**Minimum optical phonon frequency among crystals of space group R-3**

Target: minimum optical phonon frequency of 232 cm⁻¹, tolerance 5 cm⁻¹, among 13 crystals of space group R-3. Minimum optical phonon frequency is computed per candidate, using PBEsol in VASP.

The table lists the known mean atomic mass of each candidate.

| candidate | mean atomic mass (u) |
|---|---|
| NaSc2FeO6 | 26.5 |
| CaMgGe2O6 | 30.6 |
| LiAlC2O6 | 15.4 |
| LiAuF6 | 39.7 |
| ScAlBi2O6 | 58.6 |
| ScInBi2O6 | 67.4 |
| La2AlGaO6 | 47.1 |
| Na2MgC2O6 | 17.3 |
| MgHfSe3 | 87.9 |
| MgHfB2O6 | 32.0 |
| Y2ScAlO6 | 34.6 |
| Ba2LaSbO6 | 63.1 |
| CdSnO3 | 55.8 |

Among crystals of space group R-3, earlier results link a higher mean atomic mass to a lower minimum optical phonon frequency in most cases. The search uses this to pick the next candidate.

1. Run 1, CdSnO3: 104 cm⁻¹.
2. This lies below the target. A crystal with a lower mean atomic mass is tried next: LiAlC2O6, at 15.4 u. The result is 230 cm⁻¹.

Target met. This crystal ends the search after two runs.